## Screening crystals of space group Fm-3m for a specified elastic constant C11

The aim is to identify, among 13 crystals of space group Fm-3m, a crystal whose elastic constant C11 is 213 GPa to within 10 GPa. Candidates are calculated one after another with r2SCAN using VASP 6.6.1. Each candidate's formation energy has already been calculated. The values are given in the table below.

```
candidate	formation energy (eV/atom)
Ba2AlOsS6	-1.1477
Ca6SiGeN2	-0.8133
Rb2PtI6	-1.0812
Au7W	0.4043
Ba2TiPbO6	-2.6999
ZrVF6	-3.6867
Cs2AgBiBr6	-1.4196
K2SnCl6	-1.7005
Rb2PtCl6	-1.4767
Sr2LuFeO6	-2.7570
Ba2GaOsO6	-2.2645
Ba2AlOsO6	-2.5642
Ba2InOsO6	-2.2357
```

The search draws on a tendency seen in earlier results for crystals of space group Fm-3m, where those with a higher formation energy mostly have a lower elastic constant C11.

For Ba2InOsO6, the first crystal calculated, the elastic constant C11 is 286 GPa. To bring the result down, a crystal with a higher formation energy is chosen, namely Rb2PtCl6 at -1.4767 eV/atom, and it yields 25 GPa. Since the result is below target, K2SnCl6 is chosen for its lower formation energy of -1.7005 eV/atom. It gives 25 GPa. After three runs, the search is complete and has not found the wanted crystal. The interval from -2.2357 eV/atom to -1.7005 eV/atom is where its formation energy is expected to lie, judging by the results so far and the search rule, yet no remaining candidate falls inside it. The value closest to the aim of 213 GPa was 286 GPa, obtained for Ba2InOsO6.